**TiMo7 (Cmmm): choice of biaxial strain in the (100) plane for a target mean nearest-neighbour distance**

At what biaxial strain in the (100) plane does the mean nearest-neighbour distance of TiMo7 (Cmmm) reach 2.6862 Å, within 0.0020 Å? Calculations with PBEsol in VASP 6.6.1 answer this. Only -3, -2, -1 and 0 % can be used as settings.

The first calculation is done at 0 %. It gives 2.6923 Å. The last result was too high. The choice of the next setting follows from the fact that stretching a crystal usually moves its atoms apart. That setting is -2 %. It yields 2.6744 Å. The next setting comes from a straight line through the last two runs, which gives about -0.7 %. The nearest available choice is -1 %. The run there gives 2.6828 Å. Between -1 % and 0 % there is no further setting. The target of 2.6862 Å lies between their two results. Each misses it by more than the tolerance. The closer is -1 %, giving 2.6828 Å. A linear estimate places the target near -0.6 %.